The biaxial strain in its plane at which TaSnSeS3 (single layer) reaches the wanted mean nearest-neighbour distance

The question was at which biaxial strain in its plane the mean nearest-neighbour distance of TaSnSeS3 (single layer) reaches 2.4918 Å, to within 0.0004 Å. I've tried to answer it with r2SCAN calculations in GPAW. The set-up only allows runs at -1, 0, +1 and +2 %, so I can't check any intermediate values.

To begin with I did a run at 0 % and got 2.4893 Å.

Because stretching a crystal usually moves its atoms apart, a value that is too low tells you which side of the range to search. I therefore went to +1 % and got 2.4918 Å.

That falls within the tolerance, so no further runs were needed.